This section asks what pressure brings the density of BaIBr (half-Heusler) to 5.17 g/cm³. A tolerance of 0.05 g/cm³ applies, and the calculations use PBEsol in GPAW. No settings other than 0, 2, 4 and 8 GPa can be run.

The initial run is made at 0 GPa and gives 4.59 g/cm³. So far the value is too low. The relevant fact is that pressure raises the density. Accordingly, 2 GPa is tried next. Its result is 4.92 g/cm³.

A straight line through the last two runs reaches the target at about 3.5 GPa. The nearest available setting is 4 GPa, which gives 5.19 g/cm³. This result is within the tolerance. No further run is needed.

For reference, the runs are listed below. The order follows the sequence of the calculations.

```
pressure (GPa)  density (g/cm³)
0                          4.59
2                          4.92
4                          5.19
```